This section describes a search over 10 crystals that contain arsenic. The target is an effective electron mass of 0.50 mₑ, with a tolerance of 0.02 mₑ, and each effective electron mass is computed with r2SCAN in VASP, one candidate at a time.

We start from results that are already available. Earlier calculations give the following values of minimum direct gap for the candidates.

| candidate | structure | minimum direct gap (eV) |
|---|---|---|
| Ba2AsCl | R-3m | 1.394 |
| AlGa4As5 | R3m | 1.110 |
| AlIn5As2P4 | P3m1 | 0.915 |
| Al4SbAsP2 | I-42m | 1.403 |
| Sc2In2As3F3 | C2 | 0.593 |
| ScAl2B5As8 | Cm | 0.401 |
| Mg4As2Te | P-6m2 | 1.374 |
| Sc3Al3Ga2As8 | Cmm2 | 0.982 |
| In3AsP2 | Imm2 | 0.682 |
| BaHfAs2O8 | P-3m1 | 4.679 |

In crystals that contain arsenic, as earlier results show, the effective electron mass is mostly larger when the minimum direct gap is larger. This served as our guide in the search.

The search begins with ScAl2B5As8. Its effective electron mass is 0.26 mₑ. The result is below the target. We therefore pick Al4SbAsP2, whose minimum direct gap is larger at 1.403 eV, and obtain 0.28 mₑ. Too low, so we move to a larger minimum direct gap. The candidate BaHfAs2O8 has 4.679 eV and gives 0.49 mₑ. Since this crystal meets the target, we stop here.